The question here is which strain along [0001] under uniaxial stress gives NaLiNb2O6 (R3) a minimum direct gap of 3.09 eV, to within 0.01 eV. Calculations with LDA, run in SIESTA 5.4.2, are used to answer it. The structures used here had been relaxed beforehand with a different method, PBE. Within this protocol, a run can be made at each of -3, -1.5, 0, +1.5 and +3 %, and at no setting outside this list.

Starting at 0 %, the result is 3.12 eV. The value lies above the target, and a single point does not tell the direction, so we try +3 % next and obtain 3.19 eV. From the last two results a linear estimate of −1.3 % follows. The nearest available setting to this is −1.5 %, which gives 3.09 eV. That is within the tolerance, and no further run is needed.

Each run mentioned above appears once in the table below, in the order of execution.

```
strain (%)  minimum direct gap (eV)
0                              3.12
3                              3.19
−1.5                           3.09
```